At which biaxial strain in the (11-20) plane does the Poisson's ratio of AlBN2 (R3m) reach 0.2841, within 0.0020? This is determined by calculations with PBEsol in Quantum ESPRESSO. Calculations can be carried out at -3, -2, -1 and 0 % and at no other settings.

The first run is made at −3 %. Result: 0.2959. −1 % was chosen next, because the first run, made at one end of the range, had given a value that was too high and left settings on only one side. It gave 0.2733. A straight line through the last two runs reaches the target at about −2.0 %. The nearest available setting, −2 %, gives 0.2839. This falls within the tolerance, so no further settings were tried.